The aim is to find which of 13 crystals that contain lead has a minimum direct gap of 2.27 eV within 0.10 eV. Calculations with HSE06 in VASP treat the candidates one after the other. All calculations use structures that we first relax with r2SCAN. All candidates come with a known mean atomic mass, given in the following table.

\begin{tabular}{lr}
\hline
candidate & mean atomic mass (u) \\
\hline
BaTi2PbO6 (Amm2) & 53.63 \\
SnPb4Te5 (R-3m) & 158.55 \\
Zn4PbTe4Se (R3m) & 105.81 \\
Mg4PbTe4Se (R3m) & 89.38 \\
V2Pb3O8 (C2) & 65.50 \\
PbTe (rock salt) & 167.40 \\
ZrHfPb2O6 (P4/mmm) & 78.01 \\
Pb2SeS (P4/nmm) & 131.36 \\
Sr2TiPbO6 (P4/mmm) & 52.63 \\
HfTi2Pb3O9 (Pmm2) & 69.32 \\
YNbPb2O6 (P4/mmm) & 69.22 \\
Pb3TeSe2 (P2/m) & 151.19 \\
HfTiPb2O6 (P4mm) & 73.68 \\
\hline
\end{tabular}

The choice of candidates follows a trend seen in earlier results for crystals that contain lead. In these, a higher mean atomic mass usually comes with a smaller minimum direct gap.

1. The first candidate is Pb3TeSe2, whose minimum direct gap comes out at 0.64 eV.
2. A lower mean atomic mass should raise the result, so we calculate Mg4PbTe4Se, with 89.38 u, and find 2.20 eV.

This crystal is therefore the one we look for, and the search ends.